A screen of sheets that contain molybdenum for a target effective hole mass

Candidates are calculated one after another until one has an effective hole mass of 1.492 mₑ, within 0.030 mₑ. The pool holds 8 sheets that contain molybdenum. The method is GLLB-SC in GPAW. These calculations start from structures relaxed with PBE+D3(BJ).

Each candidate has a minimum direct gap from earlier calculations. These values are collected in the table.

\begin{tabular}{lrr}
\hline
candidate & form & minimum direct gap (eV) \\
\hline
W2MoSe3S3 & single layer & 2.336 \\
W2MoTeS5 & single layer & 2.368 \\
WMoSe4 & 4 layers & 1.601 \\
Mo2Se3S & single layer & 2.186 \\
MoS2 & single layer & 2.423 \\
Mo2TeSeS2 & 2 layers & 0.757 \\
MoSe2 & 2 layers & 1.955 \\
MoTeSe & 3 layers & 1.508 \\
\hline
\end{tabular}

For sheets that contain molybdenum, the minimum direct gap and the effective hole mass tend to move in opposite directions. A larger minimum direct gap usually means a smaller effective hole mass. The search uses this pattern.

1. The search starts with W2MoSe3S3. The result is 0.494 mₑ.
2. The result falls short. Next comes Mo2TeSeS2, with a smaller minimum direct gap of 0.757 eV. The calculation gives 1.495 mₑ.

This is the crystal sought. The search stops after two runs.